Finding the biaxial strain in the (110) plane that gives MgAg6Cl8 (Fm-3m) a target strain normal to the plane

The goal is the biaxial strain in the (110) plane that brings the strain normal to the plane of MgAg6Cl8 (Fm-3m) to −1.2 %, within 0.2 %. We calculate with GFN1-xTB in tblite. The data set contains runs at -1.6, -0.8, +0.8 and +1.6 % only.

Starting at +1.6 %, the calculation gives −2.1 %.

The current value is too low, and a crystal that is stretched in a plane usually gets thinner across it. The search therefore continues with +0.8 %, where it finds −1.1 %.

This value falls within the tolerance of the target, so the search ends here after two runs.

Between the runs, interpolation reaches exactly −1.2 % at roughly +0.880 %.